Using PBEsol in VASP, we will search for the share of Ni replaced by Co at which the density of states near the Fermi level of LaFeNi4 (P-6m2) comes to 1.07 states/eV per atom, allowing a deviation of 0.01 states/eV per atom. For this question, the allowed settings are 0, 4.17, 8.33 and 12.5 %. A run at any other setting is not possible.

To begin, a run at 4.17 % yields 1.09 states/eV per atom. This value is above the target, and one point alone does not show the direction to move. A second run at 0 % gives 1.07 states/eV per atom. Since this lies within the tolerance, no further runs are needed.